To find where the maximum zone-centre phonon frequency without LO shift of Sn3N4 (P6_3/m) equals 726.02 cm⁻¹ within 3.00 cm⁻¹, we vary the biaxial strain in the (0001) plane and calculate each setting with PBEsol in the unnamed code. We compute this quantity only at 0, +1, +2 and +3 %.

We start at +1 % and obtain 743.77 cm⁻¹.
Being too high, this result needs a second run to indicate the direction. At +3 %, we obtain 709.37 cm⁻¹.
From a linear estimate, the target lies at about +2.0 %. The nearest setting we can use is +2 %, and it yields 726.21 cm⁻¹.
This result lies within the tolerance, and the search ends.